# Matching a required density of states near the Fermi level within a set of crystals of space group Cmcm

Which of 11 crystals of space group Cmcm reaches a density of states near the Fermi level of 0.625 states/eV per atom within 0.030 states/eV per atom? I address this with LDA calculations in VASP, one candidate after another. The structures used here had been relaxed beforehand with r2SCAN, a different method. I use the known mean atomic mass of the candidates, given below, to guide the search.

<table>
<tr><th>candidate</th><th>mean atomic mass (u)</th></tr>
<tr><td>SrCuO2</td><td>45.8</td></tr>
<tr><td>SrGa3Pd</td><td>80.6</td></tr>
<tr><td>ZrCu2</td><td>72.8</td></tr>
<tr><td>ZrSn2</td><td>109.5</td></tr>
<tr><td>ZrPb2</td><td>168.5</td></tr>
<tr><td>LaNiSi2</td><td>63.4</td></tr>
<tr><td>SrRuO3</td><td>47.3</td></tr>
<tr><td>FeCo3Ge</td><td>61.1</td></tr>
<tr><td>NaHg</td><td>111.8</td></tr>
<tr><td>ZrGe2</td><td>78.8</td></tr>
<tr><td>ZrGa2</td><td>76.9</td></tr>
</table>

Since earlier results for crystals of space group Cmcm mostly pair a higher mean atomic mass with a lower density of states near the Fermi level, I use the mean atomic mass to pick which candidate to try.

1. The first candidate is FeCo3Ge, for which I obtain 1.134 states/eV per atom.
2. With the result above the target, I move to ZrSn2, whose mean atomic mass of 109.5 u is higher. The calculation gives 0.365 states/eV per atom.
3. A linear estimate from the last two points gives a mean atomic mass of about 93.1 u. I therefore calculate SrGa3Pd, with 80.6 u the closest remaining, and get 0.316 states/eV per atom.
4. SrGa3Pd does not follow the rule of thumb, indicating that factors other than the mean atomic mass also count. Since the value is too low, the next candidate should have a lower mean atomic mass. I take ZrCu2 (72.8 u), which yields 0.973 states/eV per atom.
5. From a linear estimate based on the last two results, I expect the target near a mean atomic mass of 76.9 u. The nearest remaining candidate is ZrGa2, at 76.9 u, which yields 0.604 states/eV per atom.

This crystal matches the target of 0.625 states/eV per atom within the tolerance, so it is the one I was looking for. The search took five runs.